This exercise looks for an effective electron mass of 0.400 mₑ, within 0.010 mₑ, among 12 crystals of three elements. Candidates are run one after the other with PBEsol+D3(BJ) in GPAW. The geometries used here come from earlier relaxations with PBEsol. Earlier calculations give the band gap for every candidate. These values are collected in the following table.

```
candidate  structure  band gap (eV)
LiInS2          P3m1          0.535
ZnSiN2          P3m1          0.676
KInSe2          R-3m          1.133
ZnSiN2          R-3m          2.237
AlCuCl4        P-42c          2.591
MgZn2S3         P3m1          2.233
B4SbP3         P-43m          0.798
Cs2SnCl6       Fm-3m          2.597
LiHS          Pmc2_1          3.272
Zn4CdSe5         R3m          0.824
Ge3SnSe8          C2          1.261
Zn4SeS3        P-43m          1.807
```

For crystals of three elements, earlier results link a larger band gap to a larger effective electron mass in most cases. The choice of candidates follows this rule. The first candidate is LiHS. Its effective electron mass comes out as 0.472 mₑ. We need a lower value and therefore a smaller band gap. The next candidate, AlCuCl4 (2.591 eV), yields 0.396 mₑ. This is the crystal the search was looking for.